This section identifies which of 12 crystals that contain gallium has a band gap of 0.814 eV, within 0.080 eV. We calculated candidates one by one with SCAN in VASP 6.6.1. All structures were first relaxed with PBE.

The table lists the mean atomic mass of each candidate, which was already known.

```
candidate	structure	mean atomic mass (u)
Ga7InAs3P5	Cm	61.41
YGaSb2	P3m1	100.54
GaInP2	R3m	61.62
GaPO4	C222_1	27.45
V2GaN	P6_3/mmc	46.40
Ga2SbAs	Pmm2	84.03
AlGaIn2As4	Pmm2	78.25
Ga4Sb3P	P-43m	84.39
YSc2GaN4	R3m	38.07
GaInO3	R32	46.51
Ga2BiAs	P3m1	105.84
GaIn2SbAs2	Imm2	95.16
```

Earlier results for crystals that contain gallium show that those with a higher mean atomic mass mostly have a smaller band gap. We used this to guide the choice. The first candidate is GaIn2SbAs2. Its band gap is 0.000 eV. The value is too low. The next candidate, AlGaIn2As4, has a lower mean atomic mass of 78.25 u and gives 0.323 eV. A linear estimate places the target near a mean atomic mass of 52.54 u. The closest remaining candidate is GaInO3, with 46.51 u, which gives 1.917 eV. A straight line through the last two results puts the target at a mean atomic mass of about 68.47 u. Of the remaining candidates, GaInP2 comes nearest (61.62 u). It gives 0.806 eV. This crystal meets the target of 0.814 eV, and the search ends.